Searching crystals of two elements for a wanted maximum zone-centre phonon frequency without LO shift

Here we ask which of 15 crystals of two elements comes within 30.0 cm⁻¹ of a maximum zone-centre phonon frequency without LO shift of 751.3 cm⁻¹. Calculations with r2SCAN+D4 in the unnamed code are run for one candidate after another. Earlier calculations give us a starting point: the mean nearest-neighbour distance of each candidate, shown in the table below.

```
candidate        mean nearest-neighbour distance (Å)
MgSe (R3m)                                     2.566
AlN (wurtzite)                                 1.883
B2Te5 (I4/m)                                   2.387
AuBr (P4_2/ncm)                                2.475
MgO (wurtzite)                                 1.966
GaN (wurtzite)                                 1.939
GaSe (P6_3/mmc)                                2.444
La2O3 (P-3m1)                                  2.433
CaBr2 (Pnnm)                                   2.887
Si3N4 (P31c)                                   1.724
ZnO2 (Pa-3)                                    1.684
Ga2O3 (C2/m)                                   1.857
InP (wurtzite)                                 2.547
KCl (rock salt)                                3.134
GaS (P6_3/mmc)                                 2.326
```

We can use what earlier results tell us about crystals of two elements. In these, the ones with a larger mean nearest-neighbour distance mostly have a lower maximum zone-centre phonon frequency without LO shift, and this steers the search.

We begin with CaBr2, which gives 214.0 cm⁻¹. The result is below the target. We therefore move to a smaller mean nearest-neighbour distance and try MgO (1.966 Å), which gives 542.4 cm⁻¹. We are too low, which points to a crystal with a smaller mean nearest-neighbour distance. With 1.684 Å, ZnO2 fits, and it gives 885.4 cm⁻¹. A straight line through the last two results puts the target at a mean nearest-neighbour distance of about 1.794 Å. Of the candidates left, Ga2O3 comes nearest (1.857 Å), and it gives 769.6 cm⁻¹. So this crystal is the one we were searching for, and we can stop here.